**Setting the minimum direct gap of WO3 (P2_1/c) by biaxial strain in the (001) plane**

At which biaxial strain in the (001) plane does the minimum direct gap of WO3 (P2_1/c) reach 3.57 eV, within 0.02 eV? Calculations with GLLB-SC in GPAW are used to find out. The structures used here had been relaxed beforehand with a different method, PBEsol. For this, the options are -0.75, 0, +0.75 and +1.5 %, with nothing outside that list.

We start at 0 %, which gives 3.49 eV. That is below the target, and a single run does not show which way to move, so a second run is made at -0.75 %. It gives 3.58 eV. This is close enough to 3.57 eV, and the search ends. By interpolation, the setting for exactly 3.57 eV would be about -0.667 %.